The density of AlIn3As4 (Cm) depends on the strain along [100] under uniaxial stress. The aim is a value of 5.006 g/cm³, within 0.005 g/cm³. The runs use PBE in GPAW. Calculations are available only at -2, -1, 0, +1 and +2 %.

The first run is at +1 %. It gives 4.982 g/cm³. A result that is too low calls for a change of setting. The change is chosen because stretching a crystal usually lowers its density. -1 % is taken next. It yields 5.037 g/cm³.

A linear estimate from the last two runs puts the target near +0.1 %. The closest setting that can be used is 0 %. The run there gives 5.009 g/cm³. The target of 5.006 g/cm³ is reached within the tolerance. The search ends after three runs.